## Search over biaxial strain in the (001) plane for a target density in HfWO4 (P4/nmm)

We have been determining, by calculation with r2SCAN in VASP 6.6.1, which biaxial strain in the (001) plane gives HfWO4 (P4/nmm) a density of 11.32 g/cm³ to within 0.03 g/cm³. Our runs are restricted to -1, 0, +1 and +2 %, which means any answer must come from among these points.

We began at -1 % and obtained 11.65 g/cm³. The value obtained so far was too high, and since stretching a crystal usually lowers its density, the search moved to +1 %, which gave 11.31 g/cm³.

This lies within the tolerance, so the search ended here after two runs. By interpolation between the runs, exactly 11.32 g/cm³ corresponds to a setting of about +0.94 %.